### The volume per atom of Mg3Zn5O8 (P3m1) as a function of biaxial strain in the (11-20) plane: work so far

At which biaxial strain in the (11-20) plane does Mg3Zn5O8 (P3m1) reach a volume per atom of 11.696 Å³, within 0.010 Å³? We settle this with rigid-ion Morse calculations done in LAMMPS. The calculations can be done at -1, 0, +1 and +2 % and at no other settings.

At +2 %, the starting point, the result is 11.987 Å³. Our current value was too high. Physics helps here: stretching a crystal usually gives it more volume. That fixes the side of the next setting, +1 %, and the run there gave 11.883 Å³. The last two runs define a straight line that crosses the target at about −0.8 %. At −1 %, the closest setting we can use, the result is 11.702 Å³. That meets the target of 11.696 Å³ within the tolerance, which ends the search after three runs.